Finding a target electron–phonon coupling constant among crystals that contain platinum

We search 14 crystals that contain platinum for an electron–phonon coupling constant of 0.766, within 0.020, calculating one candidate at a time with r2SCAN in the unnamed code.

The table lists the Fermi velocity of every candidate, taken from earlier calculations.

| candidate | structure | mean Fermi velocity (×10⁵ m/s) |
|---|---|---|
| AlCuPt | P3m1 | 7.408 |
| AgPt3 | I4/mmm | 2.882 |
| PtRu2 | Immm | 5.059 |
| PdPtGe | I-4m2 | 10.008 |
| CuPt3 | I4/mmm | 2.706 |
| CuPt | WC type | 7.891 |
| ScPt3 | Cu3Au type | 4.049 |
| AgPt2 | I4/mmm | 3.518 |
| Pt2Si | I4/mmm | 11.172 |
| Pt3W | I4/mmm | 4.506 |
| Pd3Pt | P-6m2 | 2.635 |
| TaAlCoPt | P4mm | 3.774 |
| TiAl2Pt | P4/mmm | 4.197 |
| CuPtMo2 | Pmm2 | 4.091 |

For crystals that contain platinum, earlier results link a higher Fermi velocity to a smaller electron–phonon coupling constant in most cases. We let this steer the search.

Our first choice, PtRu2, yields 0.410. We need a higher value, so we choose Pd3Pt, with a lower Fermi velocity of 2.635 ×10⁵ m/s. Its result is 0.759. The result lies within the tolerance of the target, which makes this the crystal we seek.